This entry looks for the pressure at which Zn2Cd3HgTe6 (P3m1) has a lattice parameter a of 4.451 Å, within 0.010 Å. The runs use PBE in GPAW 26.7.0. The settings that can be computed are 0, 1.5, 3, 4.5 and 6 GPa.

The first run, at 0 GPa, gives 4.555 Å. A value that is too high calls for a change of setting. It is known that pressure usually shortens the lattice parameters. This points to 3 GPa. With 3 GPa, the value is 4.444 Å.

This lies close enough to the target of 4.451 Å. The search stops after two runs. By interpolation, exactly 4.451 Å corresponds to about 2.81 GPa.